Cs2AgBiBr6 (Fm-3m): the biaxial strain in the (111) plane needed for a target minimum direct gap

At which biaxial strain in the (111) plane does the minimum direct gap of Cs2AgBiBr6 (Fm-3m) reach 3.19 eV, within 0.01 eV? HSE06@PBE calculations in GPAW answer this. All calculations use structures previously relaxed with PBEsol. No setting other than 0, +1, +2 and +3 % can be run.

Starting at 0 %, the value is 3.22 eV. Starting from an end of the range gave a value that was too high. All remaining settings lie on one side, and +2 % is next. The result is 3.14 eV.

The linear estimate from the last two runs is about +0.8 %. The closest setting available is +1 %, which gives 3.19 eV. The result lies close enough to 3.19 eV, within the tolerance, and the search is complete.

All runs described above are listed below in the order they were made.

| strain (%) | minimum direct gap (eV) |
|---|---|
| 0 | 3.22 |
| 2 | 3.14 |
| 1 | 3.19 |